The task here is to find the biaxial strain in the (0001) plane at which GaBP2 (P3m1) has a density of 3.67 g/cm³, allowing 0.01 g/cm³ either way. The calculations use PBEsol in Quantum ESPRESSO. For this question, I am limited to 0, +1, +2 and +3 %.

At 0 % the calculation gives 3.80 g/cm³. My result is too high at this point. Since stretching a crystal usually lowers its density, the next setting should be +1 %. It gives 3.74 g/cm³. From the last two runs, a straight line suggests about +2.2 %. I take +2 %, the nearest available setting, which gives 3.68 g/cm³. That meets the tolerance, and the search is complete.